# Determination of the biaxial strain in the (0001) plane that gave Y2CdP2Br2 (R3m) the wanted minimum direct gap

Calculations with TPSS in Quantum ESPRESSO 7.5 were run to find the biaxial strain in the (0001) plane that brought the minimum direct gap of Y2CdP2Br2 (R3m) to 0.612 eV within 0.004 eV. The structures were not relaxed in these runs. They had been relaxed earlier with r2SCAN. No runs could be made outside the settings -1.5, -0.75, 0, +0.75 and +1.5 %.

The first run, at 0 %, gave 0.593 eV. The first value was below the target. A probe at -1.5 % was made next and yielded 0.541 eV. A linear estimate from the last two results put the target at about +0.55 %. The run was made at +0.75 %, the closest setting, and gave 0.613 eV. This was within the tolerance, and the search ended after three runs.